# Screening films that contain oxygen for a chosen electron affinity

We have 11 films that contain oxygen, and we want the one whose electron affinity comes to 3.68 eV, give or take 0.20 eV. Each candidate gets its own PW91 calculation in VASP 6.6.1. Before any of this, the structures had already been relaxed with PBE. We start from what earlier calculations tell us about the band gap of each candidate:

```
candidate       crystal structure    film  band gap (eV)
Ag2O3(010)                   Fdd2   9.7 Å            0.2
HfO2(001)                I4_1/amd  10.6 Å            3.5
LaTi2TaO8(100)              I-4m2   7.1 Å            3.1
LiAlO2(11-20)                R-3m  12.7 Å            3.6
SiGeO4(100)                  Cmmm   6.1 Å            3.1
Ta2O5(010)                   Cmmm  13.1 Å            0.9
Ba2HfO4(001)               I4/mmm  20.4 Å            2.7
CdSO4(100)                 Pmn2_1   9.9 Å            2.8
ZnSnO3(11-20)                 R3c  10.7 Å            0.8
Ga2O3(100)                   C2/m  18.2 Å            2.0
LiNbO3(11-20)                 R3c  10.4 Å            3.1
```

We can use a trend from earlier results: among films that contain oxygen, when the band gap goes up, the electron affinity mostly goes down. So when the electron affinity should be smaller, we pick a candidate whose band gap is larger.

First up is Ga2O3(100), with an electron affinity of 5.11 eV. The result exceeds the target. The next choice, LaTi2TaO8(100), has a larger band gap of 3.1 eV and gives 3.79 eV. So this crystal is the one we wanted, and we are done.